The question is simple to state: what share of Al replaced by In gives AlCo (NiAs type) a lattice parameter c of 7.8598 Å, to within 0.0070 Å? Calculations with PET-OMat-S in UPET provide the answer. The settings at which I am able to carry out runs are 0, 5.56, 12.5 and 25 %.

I begin at 0 %, which gives 7.7311 Å. Since I began at an extreme setting and the value was too low, every remaining candidate lies on one side of it. I therefore move to 5.56 % and obtain 7.7611 Å. A linear estimate based on the last two runs gives about 23.9 %. Since 25 % is the nearest setting available, I run it and find 7.8613 Å. This is within the tolerance, so the search ends here.